CoSi (P2_13): the pressure that gives a chosen density

At which pressure does the density of CoSi (P2_13) reach 7.00 g/cm³, within 0.01 g/cm³? Calculations with LDA in GPAW answer this. Calculations can be done at 0, 1.5, 3 and 4.5 GPa and at no other setting.

The first run, at 0 GPa, gives 6.96 g/cm³. It is known that pressure raises the density. With the current value too low, the search continues at 1.5 GPa, which yields 7.00 g/cm³. This agrees with 7.00 g/cm³ to within the tolerance, and the search is complete.